The aim was to find the pressure at which the band gap of SnO (Cmce) reached 1.25 eV, within 0.03 eV. Each run was an r2SCAN+rVV10 calculation in the unnamed code. The calculations could be set up only at the following settings: -1, 0, 0.3, 0.7, 1.5, 3, 5, 7.5 and 10 GPa.

The starting point was -1 GPa, where the value came out as 1.82 eV. The value from the first run, made at the edge of the available settings, was too high. This left settings on one side only. 0.7 GPa came next and gave 1.55 eV. A straight line through the last two runs reached the target at about 2.59 GPa. The nearest available setting was 3 GPa, which gave 1.37 eV. The straight line through the two latest points met the target at about 4.53 GPa. At 5 GPa, the nearest available setting, the result was 1.27 eV. That value was close enough to 1.25 eV, and the search stopped there, having taken four runs.

The runs described above are collected in the table below, in the order in which they were performed.

```
pressure (GPa),band gap (eV)
-1,1.82
0.7,1.55
3,1.37
5,1.27
```